The task: find the pressure at which Zn3SnTe4 (P4/mmm) has a mean nearest-neighbour distance of 2.782 Å, to within 0.002 Å. Each run is an LDA calculation in CP2K 2026.2. The choice is limited to 0, 1, 2 and 4 GPa, the only settings at which runs can be made.

We start at 0 GPa and get 2.804 Å.

Because pressure usually brings the atoms closer together, a value that is too high points to 2 GPa. That run gives 2.781 Å. This meets the target within the tolerance, and the search ends.